# Picking a crystal from crystals that contain zinc by its formation energy

I looked for a crystal among 10 crystals that contain zinc with a formation energy of -0.7619 eV/atom, give or take 0.0400 eV/atom. Each candidate was calculated in turn with PBE in VASP.

I collected the mean nearest-neighbour distance of the candidates from earlier calculations in this table:

```
candidate	mean nearest-neighbour distance (Å)
ZnCd5S6 (P31m)	2.4807
Zn3SeS2 (P3m1)	2.3751
ZnPt6Si (P4/mmm)	2.7512
MgZn3GeO6 (R3m)	1.9829
MgZn4CdO6 (P3m1)	2.0076
ZnWO3 (R-3c)	2.0257
Zn2Cd3Te2Se2S (Cm)	2.5681
Zn2Ga2CdGeO8 (Cm)	1.9698
Na2ZnO2 (Ibam)	2.1325
Mg5ZnO6 (C2/m)	2.1211
```

I chose the next candidate using a trend from earlier results for crystals that contain zinc: where the mean nearest-neighbour distance is larger, the formation energy is mostly higher as well.

I started with ZnCd5S6, which gives -0.6579 eV/atom. That is too high, so next is a crystal with a smaller mean nearest-neighbour distance: Zn3SeS2, with 2.3751 Å. It gives -0.7605 eV/atom. That matches the target of -0.7619 eV/atom within the tolerance, so this crystal is the one, found after two runs.